## Control of the mean nearest-neighbour distance of TaMoC2 (Imm2) through the thickness of a film with (100) faces

Using PBEsol in VASP 6.6.1, we searched for the thickness of a film with (100) faces at which TaMoC2 (Imm2) has a mean nearest-neighbour distance of 2.074 Å, within 0.002 Å. Only 4.4, 5.9, 7.4 and 8.8 Å are available as settings for the runs.

We started at 8.8 Å. This gives 2.116 Å. An extreme setting was tried first. It gave a value that was too high, which left settings on one side only. The second run, with 5.9 Å, gave 2.084 Å. The value moved toward the target but did not reach it. The next run, at 4.4 Å, gives 2.074 Å. The target was 2.074 Å, and this result is within the tolerance. The search ended after three runs.